The task in this entry is to find the pressure at which the lattice parameter a of SiGe2Sn (P3m1) comes to 4.0561 Å, with a tolerance of 0.0060 Å. I use MACE-MPA-0 in MACE. Calculations can be done at 0, 1.5, 3 and 6 GPa and at no other settings.

The first run, at 0 GPa, gives 4.1221 Å.

The value so far is too high. Since pressure usually shortens the lattice parameters, I move to 1.5 GPa, which gives 4.0857 Å.

On a straight line through the last two runs the target lies at about 2.7 GPa, so I go to 3 GPa, the nearest setting on offer. It gives 4.0530 Å.

This meets the target of 4.0561 Å within the tolerance, so no further run is needed.